I want to know at what strain along [11-20] under uniaxial stress the transverse strain of In2S3 (R-3c) comes to 0.36 %, within 0.04 %, and I determine this from PET-OMAD-S calculations run in UPET. For this check, calculations are possible at -1, -0.5, +0.5 and +1 % only, and I cannot add intermediate settings.

Starting point: +1 %, with a result of -0.36 %. Status: the value is too low. From physics, a crystal that is stretched in one direction usually shrinks across it. I therefore ran +0.5 % next, which returned -0.18 %. From the last two runs, a linear estimate points to about -1.00 %, so I chose -1 % as the nearest available setting. It gives 0.36 %. That meets the target within tolerance. I ended the search after three runs.